**On the pressure required for a given volume per atom of Si2GeN4 (Pm)**

For Si2GeN4 (Pm), the pressure is sought at which the volume per atom comes to 11.08 Å³, within 0.05 Å³. Each run is a calculation with PBE in the unnamed plane-wave code. The set of settings at which calculations were possible is limited to 0, 5, 10 and 20 GPa.

The starting point is 0 GPa, for which the calculation returns 11.30 Å³. At this stage the result is too high. It is known that pressure lowers the volume per atom, and the search therefore moves to 5 GPa. This setting gives 11.05 Å³. This lies within the tolerance around the target of 11.08 Å³, and the search ends after two runs. Interpolating between the calculated points, a value of exactly 11.08 Å³ would correspond to roughly 4.40 GPa.